For Cr2CoO4 (spinel), the biaxial strain in the (001) plane is sought at which the mean nearest-neighbour distance comes to 1.978 Å within 0.001 Å. The runs use MACE-MPA-0 in MACE. Calculations are available only at the following settings: -2.4, -1.6, -0.8 and 0 %.

A first run is made at 0 %. It gives 1.994 Å. The result is too high, and because stretching a crystal usually moves its atoms apart, the next setting is −1.6 %. It yields 1.983 Å.

Drawing a straight line through the last two results puts the target near −2.33 %. At −2.4 %, the nearest setting, the value is 1.978 Å. The value falls inside the tolerance around the target, 1.978 Å, and the search ends.